### Picking a crystal by its minimum optical phonon frequency from crystals of four elements

The task is to find, among 16 crystals of four elements, a crystal whose minimum optical phonon frequency is 23.5 cm⁻¹ within 4.0 cm⁻¹. I run PET-OMat-S in UPET 0.3.1 for one candidate after another.

Before starting, I list the bulk modulus of the candidates, which earlier calculations have already provided.

```
candidate            bulk modulus (GPa)
Be3HgTe2S2 (P3m1)                    59
TiMoCN (R3m)                        272
CoNi3Si2Ge2 (Pm)                    157
HfWCN (P3m1)                        299
MnFePd9Pt (P3m1)                    150
Ti8Al2C3N3 (P3m1)                   178
Zr2HfCN2 (C2/m)                     233
Al2InAs2P (I-4m2)                    64
Ga5AsP3N (Cm)                        79
TiNb3Al2Cu6 (P-3m1)                 148
FeCo3Ni3Ge (P4mm)                   154
Al5GaAs3N3 (P3m1)                    93
Al5In2Sb2As5 (R3m)                   56
NbCrW2P2 (P4mm)                     201
Al4NiPtRu2 (R-3m)                   186
CoNi4Pd2Pt (P4mm)                   184
```

Among crystals of four elements, earlier results show that a higher bulk modulus mostly comes with a higher minimum optical phonon frequency. So I use the bulk modulus to decide which candidate to try. Starting with HfWCN, I find 129.4 cm⁻¹. I need a lower value, so I go to a crystal with a lower bulk modulus. For Ga5AsP3N, with 79 GPa, I get 68.2 cm⁻¹. Since the value is too high, I move to Be3HgTe2S2, whose bulk modulus is lower at 59 GPa. The result is 22.5 cm⁻¹. This is the crystal I was looking for, so the search ends after three runs.